# Identification of a crystal with a target maximum zone-centre phonon frequency without LO shift among crystals that contain hafnium

A crystal with a maximum zone-centre phonon frequency without LO shift of 847 cm⁻¹, within 30 cm⁻¹, was searched for among 10 crystals that contain hafnium. To this end, the maximum zone-centre phonon frequency without LO shift was computed with VASP, using AM05, for one candidate at a time. For each candidate, the volume per atom obtained in earlier calculations is summarized in the table below.

```
candidate              volume per atom (Å³)
HfPdGe (half-Heusler)                  18.5
HfSnC2 (P-4m2)                         15.9
ZrHfO4 (P-4m2)                         11.0
HfSiO4 (Cmmm)                          10.1
HfSiC2 (P-4m2)                         12.9
HfGeO4 (I-4m2)                         12.4
HfNb3 (P4/mmm)                         18.6
HfSiS (P4/nmm)                         16.1
HfTa (P4/mmm)                          19.5
HfPN3 (Amm2)                           14.2
```

For crystals that contain hafnium, earlier results indicate that the maximum zone-centre phonon frequency without LO shift is mostly lower when the volume per atom is larger. This relation was applied in selecting the candidates.

The search was started with HfTa, giving 99 cm⁻¹. The result lay below the target. Accordingly, a candidate with a smaller volume per atom was selected, namely HfGeO4 (12.4 Å³), which gave 734 cm⁻¹. Fitting a straight line to the last two results pointed to a volume per atom of about 11.1 Å³. Next was ZrHfO4, with 11.0 Å³, the nearest available. Result: 654 cm⁻¹. With ZrHfO4, the result departed from the target despite the rule of thumb, so the volume per atom is evidently not decisive on its own. The search was then continued. A crystal with a smaller volume per atom was required, since the result was too low. For HfSiO4, with 10.1 Å³, the calculation yielded 851 cm⁻¹. Agreement within the tolerance was thereby obtained, and the search among the crystals was ended after four runs.